The question here is at which biaxial strain in the (001) plane the mean nearest-neighbour distance of Na5AuSO2 (P4/mmm) reaches 2.2692 Å, within 0.0010 Å, and we answer it with PBE calculations in VASP 6.6.1. What we have to work with is a fixed set of settings, namely -2.4, -1.6, -0.8 and 0 %.

Our opening run at 0 % yields 2.2891 Å. The value so far is too high, and since stretching a crystal usually moves its atoms apart, the next setting to try is −0.8 %, which gives 2.2821 Å.

The linear estimate from the last two runs is about −2.27 %. We take −2.4 %, as close as we can get, which gives 2.2694 Å. This lands close enough to 2.2692 Å, so we are done after three runs.